**Tuning the lattice parameter c of Al2AsP (R3m) through the share of Al replaced by Ga**

Calculations with GFN1-xTB in tblite are used to find the share of Al replaced by Ga at which the lattice parameter c of Al2AsP (R3m) comes to 19.2736 Å, within 0.0300 Å. The available runs cover 0, 25, 50, 75 and 100 % and nothing in between.

We start at 75 % and obtain 19.5460 Å.
The value is above the target. One point gives no direction, so we try 50 % next and get 19.3845 Å.
A straight line through the last two runs reaches the target at about 33 %. The nearest available setting is 25 %, which gives 19.2755 Å.
The value meets the target of 19.2736 Å within the tolerance. The search is complete after three runs.

All of the runs discussed above are gathered here in the order they were performed.

```
share replaced (%)	c (Å)
75	19.5460
50	19.3845
25	19.2755
```